The aim is to find which of 12 crystals of space group I4/mmm has a mean nearest-neighbour distance of 2.442 Å, to within 0.040 Å. The mean nearest-neighbour distance is calculated with PET-OMat-S in UPET, one candidate at a time. Each candidate is listed below together with its mean atomic mass, which is already known.

| candidate | mean atomic mass (u) |
|---|---|
| Co2Ni | 59 |
| Co2NiPt5 | 144 |
| Al4Cu | 34 |
| Sc2TiS4Cl2 | 37 |
| CsAuBr3 | 114 |
| TiAgGe | 76 |
| SnO2 | 50 |
| Ce2BiO2 | 104 |
| CaGe2 | 62 |
| Hf8Cr | 164 |
| Ti3Cu4 | 57 |
| LuFe2B2C | 53 |

For crystals of space group I4/mmm, previous results indicate that the mean atomic mass and the mean nearest-neighbour distance tend to rise together, a higher mean atomic mass mostly accompanying a larger mean nearest-neighbour distance. The next candidate is chosen with this in mind.

1. First, Ce2BiO2 is calculated, giving a mean nearest-neighbour distance of 2.580 Å.
2. The result is above the target, which points to a crystal with a lower mean atomic mass. TiAgGe, whose mean atomic mass is 76 u, gives 2.604 Å.
3. The result for TiAgGe moved away from the target, against the rule of thumb, so mean atomic mass is not all that counts. The search continues. Since the result exceeds the target, Ti3Cu4 is chosen next for its lower mean atomic mass of 57 u. Its value is 2.594 Å.
4. Too high, so the search moves to a lower mean atomic mass. Sc2TiS4Cl2, at 37 u, yields 2.427 Å.

This crystal matches the target within the tolerance and is the one sought.